### Finding the biaxial strain in the (001) plane that gives BN (zinc blende) the minimum optical phonon frequency we want

To find the biaxial strain in the (001) plane at which the minimum optical phonon frequency of BN (zinc blende) comes to 1048 cm⁻¹ (within 3 cm⁻¹), I did a series of PBE calculations with VASP 6.6.1. Keep in mind that the calculations can only be done at -2, -1, +1 and +2 %.

I started at +1 %, which gave 1005 cm⁻¹. Too low, but with only one run I couldn't tell which way to move. A second run at -1 % gave 1042 cm⁻¹.

Still short of the target after a step the right way, I tried -2 %, which gave 1057 cm⁻¹. Neither of the adjacent settings -2 % and -1 % gets within the tolerance, although 1048 cm⁻¹ lies between what they give. The best of them is -1 %, with 1042 cm⁻¹. By linear interpolation the target would be reached at about -1.4 %, which is not one of the available settings.